Finding a match for a given formation energy in crystals that contain aluminium

Which of these 9 crystals that contain aluminium has a formation energy of -0.2824 eV/atom, within 0.0100 eV/atom? We calculate the formation energy one candidate at a time, using PET-OMat-S in UPET. The candidates and their mean nearest-neighbour distance, as found in earlier calculations, are as follows.

| candidate | structure | mean nearest-neighbour distance (Å) |
|---|---|---|
| TiAl12WMo2 | P-1 | 2.68 |
| TiAl2Cu | R3m | 2.69 |
| Al2GaAs3 | P3m1 | 2.48 |
| AlIn2As3 | Pm | 2.56 |
| KLaAl8 | C2/m | 2.79 |
| Al6Ni2CuPt3 | Cmmm | 2.60 |
| Ti3Al | P6_3/mmc | 2.82 |
| Al6In | C2/m | 2.85 |
| Al3W | I4/mmm | 2.71 |

The choice follows a trend seen in earlier results. For crystals that contain aluminium, those with a larger mean nearest-neighbour distance mostly have a higher formation energy.

1. KLaAl8 is calculated first and gives -0.1557 eV/atom.
2. Too high. Next is a crystal with a smaller mean nearest-neighbour distance: Al3W, at 2.71 Å. It gives -0.1292 eV/atom.
3. The result for Al3W moved away from the target, against the rule of thumb. The mean nearest-neighbour distance does not decide alone. The search continues. Since the result is above the target, we pick a crystal with a smaller mean nearest-neighbour distance, namely Al6Ni2CuPt3 (2.60 Å). It gives -0.7276 eV/atom.
4. The last two results, on a straight line, point to a mean nearest-neighbour distance of about 2.68 Å. TiAl12WMo2 (2.68 Å) is nearest and gives -0.2906 eV/atom.

That matches the target of -0.2824 eV/atom. This is the crystal sought.